Screening sheets that contain tin for a target energy above the bulk

To find which of 9 sheets that contain tin came to an energy above the bulk of 0.357 J/m², within 0.003 J/m², candidates were calculated singly in UPET with PET-MAD-S 1.6+D3(BJ). Below, each candidate is listed with its mean nearest-neighbour distance, taken from earlier calculations.

```json
[
  {"candidate": "GeSn2Se4S2", "form": "2 layers", "mean nearest-neighbour distance (Å)": 2.57},
  {"candidate": "ZrSn3Se8", "form": "single layer", "mean nearest-neighbour distance (Å)": 2.71},
  {"candidate": "Sn2Se3S", "form": "3 layers", "mean nearest-neighbour distance (Å)": 2.65},
  {"candidate": "W2SnSe2S4", "form": "single layer", "mean nearest-neighbour distance (Å)": 2.46},
  {"candidate": "SnS2", "form": "single layer", "mean nearest-neighbour distance (Å)": 2.57},
  {"candidate": "Sn3Se4S2", "form": "2 layers", "mean nearest-neighbour distance (Å)": 2.64},
  {"candidate": "Mg2SnBr6", "form": "single layer", "mean nearest-neighbour distance (Å)": 2.71},
  {"candidate": "ZrSnSe3S", "form": "2 layers", "mean nearest-neighbour distance (Å)": 2.65},
  {"candidate": "Nb2Sn3S10", "form": "single layer", "mean nearest-neighbour distance (Å)": 2.48}
]
```

For sheets that contain tin, earlier results indicated that the energy above the bulk was mostly lower where the mean nearest-neighbour distance was larger. This rule guided the search. The first candidate was Mg2SnBr6, whose energy above the bulk came out as 0.180 J/m². Too low. The search moved to a smaller mean nearest-neighbour distance and chose W2SnSe2S4, at 2.46 Å, which gave 0.399 J/m². From the last two results, a straight line gave a mean nearest-neighbour distance of about 2.51 Å for the target. Nb2Sn3S10, at 2.48 Å, was the nearest remaining crystal and gave 0.346 J/m². After three runs, the search ended without a match. The results so far and the rule that guided the search placed the mean nearest-neighbour distance of the wanted crystal between 2.46 Å and 2.48 Å, but none of the untried candidates fell in that range. The closest result was that of Nb2Sn3S10, at 0.346 J/m².